We look for the pressure that brings the density of Al4P2TeSe (Fmm2) to 3.93 g/cm³, allowing a deviation of 0.03 g/cm³. The runs are LDA calculations carried out in CP2K 2026.2. Here the available settings are 0, 1.5, 3 and 6 GPa, and results exist for no others.

We begin at 0 GPa and obtain 3.78 g/cm³. As the value we have is too low, we use the fact that pressure raises the density to decide where to go next. This points to 1.5 GPa, for which the calculation gives 3.93 g/cm³. This meets the target of 3.93 g/cm³ within the tolerance, which ends the search.